One candidate at a time, LDA calculations in SIESTA are used to find which of 13 crystals that contain tantalum reaches a formation energy of -3.27 eV/atom, to within 0.05 eV/atom.

The table below lists the mean nearest-neighbour distance for each candidate, as obtained in earlier calculations.

\begin{tabular}{lrr}
\hline
candidate & structure & mean nearest-neighbour distance (Å) \\
\hline
TaRh & P4/mmm & 2.7511 \\
Ta3SnS8 & Imm2 & 2.4604 \\
TaNbW2TeSe7 & Cm & 2.5600 \\
Ta2Co9W & R3m & 2.4319 \\
HfTa & R-3m & 2.9939 \\
TaNi3 & Pmmn & 2.4734 \\
TiTa2W2C5 & C2/m & 2.1361 \\
TaMnAl10 & P312 & 2.6667 \\
TaPtAs2I2 & Pm & 2.6160 \\
TaBO4 & I4\_1/amd & 1.5537 \\
TaSn2S6 & P-3m1 & 2.5284 \\
TaNbW2Se4S4 & P-6m2 & 2.4922 \\
Sc2TaNbAg4 & Pmm2 & 2.8142 \\
\hline
\end{tabular}

For crystals that contain tantalum, a larger mean nearest-neighbour distance has mostly been found together with a higher formation energy in earlier results. The next candidate was selected on this basis.

The search begins with TaMnAl10, which gives -0.17 eV/atom.

Too high. Next is TaBO4, whose mean nearest-neighbour distance is smaller (1.5537 Å). Result: -3.29 eV/atom.

With this result the search ends, since this crystal is the one being looked for.